Calculations with PBEsol in VASP were used to find the pressure giving HfNb3N4 (R-3m) a lattice parameter a of 3.0963 Å, within 0.0010 Å. The set of settings was fixed in advance at 0, 2, 4, 6 and 8 GPa, so runs could be made at these values only.

The run at 2 GPa came first and gave 3.1080 Å.

Because pressure usually shortens the lattice parameters and the value so far was too high, the setting 6 GPa was tried next. It gave 3.0957 Å. At 6 GPa, with 3.0957 Å, the target was met after two runs.